This section finds, by PBE calculations in VASP, the share of Pt replaced by Ni at which the density of Pt4Si3Ge (Pm) comes within 0.300 g/cm³ of 8.270 g/cm³. Calculations are available only at 0, 25, 50, 75 and 100 %.

Starting at 0 %, the value obtained is 12.350 g/cm³. Run 1 was placed at a boundary setting and returned a value above the target. All remaining candidates lie on one side of it. The next run, at 25 %, returned 11.105 g/cm³.

The straight line through the previous two results meets the target at roughly 82 %, so the next run is at 75 %, the closest setting available. It gives 8.166 g/cm³. This is within the tolerance of the target, and the search ends.